For AlBPN (P3m1), we searched for the share of P replaced by Sb yielding a lattice parameter c of 5.452 Å within 0.020 Å, with each run calculated at the PBEsol level in GPAW. Runs can be carried out only at 0, 33.3, 66.7 and 100 %, with no intermediate settings.

A first calculation at 66.7 % gives a value of 5.595 Å. With the value above the target and only one point available, we added a run at 100 %, which yields 5.745 Å. A straight line through the last two runs reaches the target at about 35 %. The nearest available setting is 33.3 %, which gives 5.450 Å. The result lies close enough to 5.452 Å to fall within the tolerance, and no further runs are needed.

For completeness, every run discussed in this section is collected in the following table in chronological order.

| share replaced (%) | c (Å) |
|---|---|
| 66.7 | 5.595 |
| 100 | 5.745 |
| 33.3 | 5.450 |